### Finding a crystal with a chosen volume per atom among crystals that contain aluminium

The aim is to find which of 12 crystals that contain aluminium has a volume per atom of 8.7 Å³ to within 0.7 Å³. Candidates are taken one at a time and calculated with r2SCAN in VASP.

Each candidate's mean atomic mass is already available and is shown in the table.

```
candidate           mean atomic mass (u)
Al5GaAs6 (Cm)                      54.51
AlIn3SbP3 (Pmm2)                   73.27
Al5InN6 (P4/mmm)                   27.81
CaAlBiO (P6_3mc)                   73.01
TaCrAlC (P-3m1)                    67.98
Al5In3N8 (P3m1)                    36.96
MgAl2AgAu2 (P-3m1)                 96.68
Al2GaSb2As (Imm2)                  73.69
Y2Sc2AlInP6 (P2/m)                 49.61
Li5AlO4 (Pmmn)                     12.57
Al4CuRh (P4/mmm)                   45.73
Al2GaBAs4 (Cm)                     54.27
```

Among crystals that contain aluminium, a higher mean atomic mass mostly goes with a larger volume per atom, according to earlier results. This guided which candidate to try next.

The search begins with Y2Sc2AlInP6. Its volume per atom is 20.3 Å³.

To bring the value down, we take Li5AlO4, which has a lower mean atomic mass (12.57 u). This gives 9.1 Å³.

This crystal therefore meets the requirement, which completes the search after two runs.